This section describes a search over 8 sheets that contain indium. The target is an effective hole mass of 0.4 mₑ, with a tolerance of 0.1 mₑ, and each effective hole mass is computed with rVV10 in the unnamed code, one candidate at a time. For each candidate, the band gap from earlier calculations is listed here.

```
candidate          form  band gap (eV)
GaInS2         3 layers            0.8
In2SiS3        2 layers            1.9
InGeTe3        2 layers            0.5
InSbS          2 layers            1.3
ScInTe3        2 layers            0.4
HfIn2Se3   single layer            0.5
In2SeS         4 layers            0.5
InS        single layer            1.5
```

Earlier results for sheets that contain indium show that those with a larger band gap mostly also have a larger effective hole mass. We used this to guide the choice of candidates. The first candidate is GaInS2, and its effective hole mass comes out as 2.6 mₑ. Since the value is too high, the next choice is ScInTe3, with a smaller band gap of 0.4 eV. Its result is 0.2 mₑ. Too low, so we move to a larger band gap. The candidate HfIn2Se3 has 0.5 eV and gives 0.4 mₑ. This crystal is the one the search was after. Finding it took three runs in total.